Calculations with PET-OMAD-S+D3(BJ) in UPET 0.3.1 were used to find, among 12 crystals of space group P-3m1 that contain oxygen, one whose mean nearest-neighbour distance is 1.78 Å, within 0.02 Å. One candidate was calculated at a time.

The mean atomic mass is already known for every candidate and is listed below:

\begin{tabular}{lr}
\hline
candidate & mean atomic mass (u) \\
\hline
La2SO2 & 68.4 \\
NiO2 & 30.2 \\
ZrMo2O8 & 37.4 \\
MgAl2SiO6 & 20.2 \\
Li2ScRhO4 & 28.2 \\
Mg4H2O5 & 16.3 \\
ZrTe2O8 & 43.1 \\
Li2GaRhO4 & 31.3 \\
Mg2ZnO3 & 27.0 \\
CdH2O2 & 29.3 \\
Li2InRhO4 & 37.0 \\
AlInCu2O4 & 41.6 \\
\hline
\end{tabular}

Among crystals of space group P-3m1 that contain oxygen, earlier results indicate that the mean nearest-neighbour distance is mostly larger where the mean atomic mass is higher. This served as a guide in the search. A value of 1.68 Å was obtained for Mg4H2O5, the first candidate. Too low, so the search moved to a higher mean atomic mass, choosing MgAl2SiO6 at 20.2 u. It gave 1.80 Å. This lies within the tolerance, and the search was stopped after two runs, with this crystal as the result.